The biaxial strain in the (0001) plane at which TiSiC2 (P3m1) attains a given minimum optical phonon frequency

At what biaxial strain in the (0001) plane does the minimum optical phonon frequency of TiSiC2 (P3m1) come to 188 cm⁻¹, within 1 cm⁻¹? This is settled by calculations with PBE in Quantum ESPRESSO 7.5. Calculations are available only at -2, -1, 0, +1 and +2 %.

The search starts at 0 %, which gives 197 cm⁻¹. With the value too high and only one run so far, a second run at -2 % is needed. It yields 184 cm⁻¹. Drawn through the last two runs, a straight line meets the target at about -1.4 %. The next run is at -1 %, the nearest setting, and gives 191 cm⁻¹. The target of 188 cm⁻¹ lies between the results for the neighbouring settings -2 % and -1 %, yet neither comes within the tolerance. The closer is -1 %, with 191 cm⁻¹, and a straight line between the two results reaches the target at about -1.4 %.